For Mn5Pt2Re (P4/mmm), I want the biaxial strain in the (001) plane that puts the net spin moment per atom at 0.31 μB, within 0.01 μB. The runs use LDA in the unnamed plane-wave code. All structures come from an earlier relaxation with PBE. The available settings are -3, -1.5, 0, +1.5 and +3 %, and I have no runs between them.

I start at 0 %, which gives 0.34 μB. As the value is too high and one run leaves the direction open, my second run is at +1.5 %, with 0.37 μB. A straight line through the last two runs reaches the target at about −1.5 %. The nearest available setting is −1.5 %, which gives 0.31 μB. This falls within the tolerance, so I ended the search.